### Searching crystals of space group Cmcm for a given minimum direct gap

Among 11 crystals of space group Cmcm, we are looking for one with a minimum direct gap of 4.388 eV, within 0.100 eV. We compute the minimum direct gap for one crystal after another, using PBEsol in Quantum ESPRESSO. The table below lists the formation energy for each candidate, taken from earlier calculations.

| candidate | formation energy (eV/atom) |
|---|---|
| MgZr2O5 | -3.31 |
| TaAgO3 | -1.90 |
| LaAlO3 | -3.34 |
| Ag2AuCl3 | -0.29 |
| BaCaTi2O6 | -3.21 |
| SrHfO3 | -3.49 |
| CsCu2Cl3 | -1.00 |
| InBr | -0.74 |
| NaBF4 | -2.96 |
| ZnSn2O5 | -1.61 |
| InI | -0.60 |

Earlier results give a useful rule for crystals of space group Cmcm: where the formation energy is higher, the minimum direct gap is mostly smaller. We let this guide the choice.

First up is TaAgO3, with a minimum direct gap of 1.708 eV. With the value below the target, MgZr2O5 is tried next for its lower formation energy of -3.31 eV/atom. The result is 4.452 eV. So this crystal is the one we wanted, and we are done.